**Matching a wanted minimum direct gap in MgPbSeS (R3m) by changing the strain along [0001] under uniaxial stress**

I search for the strain along [0001] under uniaxial stress that gives MgPbSeS (R3m) a minimum direct gap of 0.968 eV, within 0.010 eV. The runs use LDA in CP2K 2026.2. I can run the calculations at -2.4, -1.2, 0, +1.2 and +2.4 % and at no other settings.

Starting at -2.4 %, I get a value of 0.811 eV. A value below the target came from the very first run, which used an extreme setting. Only the settings on the opposite side are left, and -1.2 % is tried next, giving 0.875 eV. The linear estimate from the last two runs puts the target at about +0.5 %. At 0 %, the closest setting I can use, the value is 0.940 eV. The last step goes the right way but not far enough, so I move on to +1.2 %. It gives 1.008 eV. Although 0.968 eV falls between the results for the neighbouring settings 0 % and +1.2 %, neither of them comes within the tolerance, so the search ends without a match. Of the two, 0 % comes closest with 0.940 eV, and interpolating linearly between them puts the target near +0.5 %.